## Finding the strain along [111] under uniaxial stress that gives Ba2ZrMoO6 (Fm-3m) a chosen volume per atom

We want to find the strain along [111] under uniaxial stress at which Ba2ZrMoO6 (Fm-3m) has a volume per atom of 13.70 Å³, give or take 0.01 Å³. To do so, we run calculations with PBEsol in VASP. The calculations can only be carried out at a fixed set of settings, namely -3.6, -2.4, -1.2 and 0 %.

We begin at 0 %, which gives 13.83 Å³.

The value so far is too high. Since stretching a crystal usually gives it more volume, the next setting to try is −1.2 %, on the side this points to. It gives 13.77 Å³.

If the result changed in a straight line, the target would lie at about −2.6 %. The run at −2.4 %, the nearest available setting, gives 13.70 Å³.

The value now falls within the accepted range around the target, so the search is complete after three runs.